## Exercise: choosing among crystals that contain lead by mean nearest-neighbour distance

Among 8 crystals that contain lead, we seek a mean nearest-neighbour distance of 2.8776 Å, within 0.0400 Å. Each trial is one SevenNet-0 calculation in SevenNet. The table below lists the mean atomic mass of each candidate, known in advance.

| candidate | structure | mean atomic mass (u) |
|---|---|---|
| CaHf2PbO6 | Amm2 | 70 |
| Ti2Pb2P3F3 | Pmmm | 66 |
| HgRhPb4 | I422 | 189 |
| SrPbTe2 | R-3m | 138 |
| Ti2SnPbO6 | Fm-3m | 52 |
| Sr2MgPb2O7 | P-42_1m | 60 |
| MgSn3PbTe2Se3 | Cm | 108 |
| Sc2ZrPbO6 | R32 | 48 |

Earlier results for crystals that contain lead show that a higher mean atomic mass mostly goes with a larger mean nearest-neighbour distance. This guides the choice.

1. Candidate 1 is Sc2ZrPbO6, which gives 2.0728 Å.
2. This is too low, so a crystal with a higher mean atomic mass comes next: MgSn3PbTe2Se3, with a mean atomic mass of 108 u. It gives 2.8571 Å.

This crystal meets the tolerance and ends the search.